Here is the question. At which strain along [0001] under uniaxial stress does the density of AlCuO2 (R-3m) reach 5.08 g/cm³, within 0.01 g/cm³? We answer it with r2SCAN calculations in VASP 6.6.1. There are runs at -2, -1, 0, +1 and +2 %. Those are the only settings we can use.

First try: 0 %. That gives 5.14 g/cm³.

The value came out too high. What we know is that stretching a crystal usually lowers its density. So +2 % is the sensible next step. It gives 5.08 g/cm³.

This is close enough to 5.08 g/cm³. We are done, after two runs.